**Formation energy across crystals of space group Pmmm: search for a target value**

Among 12 crystals of space group Pmmm, I searched for one whose formation energy is -0.96 eV/atom to within 0.04 eV/atom. Each candidate was calculated separately with r2SCAN in VASP. I start from the mean nearest-neighbour distance of the candidates, which earlier calculations have already determined. The values are listed below.

| candidate | mean nearest-neighbour distance (Å) |
|---|---|
| HfTiSi2O8 | 1.85 |
| VPdPt | 2.68 |
| Ti2TaNbSi4 | 2.58 |
| Al3InN4 | 2.05 |
| Ge3SnTe4 | 3.00 |
| AlAgPtRh | 2.71 |
| NiCuPd4Sn2 | 2.70 |
| AlNiCuIr | 2.51 |
| Ge3SnSe4 | 2.83 |
| ZrHf2TaSi4 | 2.67 |
| Ge3SnS4 | 2.71 |
| Al5W3 | 2.67 |

To choose among the candidates, I rely on earlier results for crystals of space group Pmmm, which show that those with a larger mean nearest-neighbour distance mostly have a higher formation energy.

Starting candidate: AlAgPtRh, result -0.41 eV/atom.

To bring the value down, I picked AlNiCuIr, with a smaller mean nearest-neighbour distance (2.51 Å), and got -0.42 eV/atom.

The result is above the target. Next came Al3InN4, with a smaller mean nearest-neighbour distance of 2.05 Å, which gave -0.94 eV/atom.

This crystal is the one I was looking for.